The aim is to find which of 10 crystals of two elements has a density of 2.7 g/cm³, within 0.3 g/cm³. The density is calculated for one candidate at a time with PBEsol in ABINIT 10.8.3. Known values of mean atomic mass for all candidates are listed here.

```
candidate  structure  mean atomic mass (u)
YSi             Cmcm                 58.50
VSe2       CdI2 type                 69.63
GdZn       CsCl type                111.31
YbS        rock salt                102.56
SnO           Pmn2_1                 67.35
LaS        rock salt                 85.48
MoSi2         I4/mmm                 50.71
PtTe       NiAs type                161.34
Ta2Se         P4/nmm                146.96
Al2O3           Pnnm                 20.39
```

Earlier results for crystals of two elements show that those with a higher mean atomic mass mostly have a higher density. This guides the choice of the next candidate. The first calculation, for SnO, yields a density of 6.2 g/cm³. Since the value is above the target, a crystal with a lower mean atomic mass is chosen next. This is Al2O3 (20.39 u), which gives 2.5 g/cm³. This crystal meets the target, which ends the search.